**Screening of crystals of space group Pm for a target shear modulus**

To identify a crystal with a shear modulus of 69 GPa (tolerance 4 GPa) among 13 crystals of space group Pm, PET-MAD-S 1.6 calculations were run in UPET for one candidate at a time.

For each candidate, the volume per atom was already available from earlier calculations and is listed here.

```
candidate       volume per atom (Å³)
Si3Ge4Pb                       23.85
Y2GaBSb4                       27.30
InB3Sb4                        21.63
Y2Br3Cl3                       28.88
LaZr3Si4                       19.50
Mg3In3Ge2                      22.21
Al2GaInN4                      11.85
Hf2TaCN2                       11.55
Al3Ga3Sb2As2P2                 23.89
In3Ag3BiSb                     24.58
ZrVSiGe                        15.98
AlGaIn6N8                      14.28
Ga4In6Sb3AsP6                  26.36
```

For crystals of space group Pm, previous results indicated that a larger volume per atom was mostly accompanied by a lower shear modulus. This trend was used to choose the next candidate.

The initial candidate, InB3Sb4, gave a shear modulus of 45 GPa.

As the last result was too low, the search moved to a smaller volume per atom and took ZrVSiGe (15.98 Å³), giving 78 GPa.

From the last two results, a straight line indicated a volume per atom of about 17.52 Å³. Of the crystals not yet calculated, LaZr3Si4 (19.50 Å³) was closest and gave 70 GPa.

This crystal met the requirement, and the search ended after three runs.